### Pressure as a control parameter for the lattice parameter a of MgZnNi (Imma)

The lattice parameter a of MgZnNi (Imma) was calculated with CP2K at the LDA level for several values of the pressure, until a value of 4.72 Å was reached within 0.01 Å. The available settings are restricted to 0, 3, 6, 9 and 12 GPa.

The search was started at 0 GPa, where 4.87 Å was found.

The value obtained so far was too high. Since pressure usually shortens the lattice parameters, the search moved to 3 GPa, which gave 4.83 Å.

A linear estimate from the previous two runs suggests 11.3 GPa. Accordingly, 12 GPa was chosen as the nearest available setting, yielding 4.73 Å.

Agreement within the tolerance was thereby reached after three runs, and the search was ended.

The runs described above are summarized below in chronological order.

| pressure (GPa) | a (Å) |
|---|---|
| 0 | 4.87 |
| 3 | 4.83 |
| 12 | 4.73 |